# Finding the thickness of a film with (001) faces that gives SiO2 (P4_12_12) the wanted electron affinity

What we want is the thickness of a film with (001) faces at which SiO2 (P4_12_12) has an electron affinity of 4.811 eV, give or take 0.005 eV. To find it, we run LDA calculations in GPAW 26.7.0. Just so it's clear where the structures come from, they had been relaxed with PBE beforehand, not with the method used for these values. Before guessing, remember that the setting can only be 7.1, 8.9, 10.7 and 12.4 Å, because those are the runs we are able to do.

Starting with 7.1 Å, the result is 4.902 eV. Look at where we started: an end of the range, and the value was already too high. Only one direction is left, so we go to 10.7 Å, which gives 4.809 eV. Here the result is inside the tolerance, and the search is done after two runs.